# Choosing the biaxial strain in the (001) plane for Si4Ge3C (P-43m) to reach a set in-plane stress

The target is an in-plane stress of 3.043 GPa for Si4Ge3C (P-43m), to within 0.600 GPa. Runs with r2SCAN+rVV10 in the unnamed code at different values of the biaxial strain in the (001) plane are used to locate it. The available settings for this search are -3, -1.5, +1.5 and +3 %, so the answer has to be taken from these alone.

Starting at +3 %, we obtain 5.340 GPa. Because more stretching needs more tensile stress, a result that is too high tells us which side of the range to try next. We therefore choose +1.5 % and obtain 2.836 GPa. The search ends here, since 2.836 GPa at +1.5 % lies within the tolerance. For reference, interpolation between the runs gives about +1.62 % as the setting for exactly 3.043 GPa.